Using optB88-vdW in CP2K, we calculate the band gap of 10 films that contain tin one at a time until one reaches 1.18 eV, within 0.05 eV. Previous calculations supply the mean nearest-neighbour distance for all candidates, which the table shows.

```
candidate         crystal structure                    film  mean nearest-neighbour distance (Å)
SnPbSe2(11-20)                 R-3m                   6.5 Å                                 3.00
Hf3Sn3Se4O8(010)                  –  7 Å, Se at the surface                                 2.15
AlCu2Sn(10-10)                    –  7 Å, Al at the surface                                 2.51
SnS(110)                       Pnma                   7.6 Å                                 2.61
ZnSnAs2(110)                  I-42d                   8.3 Å                                 2.54
CuSn(10-10)                       –  7 Å, Sn at the surface                                 2.58
HfSnO4(100)                    Cmmm                   6.8 Å                                 2.02
Hf3Sn3S4O8(010)                   –   7 Å, S at the surface                                 2.12
Cu2AuSn(10-10)                    –  7 Å, Au at the surface                                 2.56
AuSnAs(100)                      C2                   6.7 Å                                 2.59
```

Earlier results on films that contain tin point to a trend: where the mean nearest-neighbour distance is larger, the band gap is mostly smaller. This trend guides the choice. For SnPbSe2(11-20), our first candidate, the band gap is 0.00 eV. That is too low, so we turn to a crystal with a smaller mean nearest-neighbour distance: AlCu2Sn(10-10), with 2.51 Å. It gives 0.00 eV. Too low. A smaller mean nearest-neighbour distance should help, so we try HfSnO4(100) (2.02 Å) and get 1.58 eV. Joining the last two results with a straight line, we expect the target near a mean nearest-neighbour distance of 2.14 Å. The nearest candidate left is Hf3Sn3Se4O8(010), with 2.15 Å. It yields 0.39 eV. Linear estimate: a mean nearest-neighbour distance of about 2.06 Å. Among the remaining crystals, Hf3Sn3S4O8(010) (2.12 Å) comes nearest, and its result is 1.22 eV. That value matches the target, 1.18 eV, and the search ends after five runs.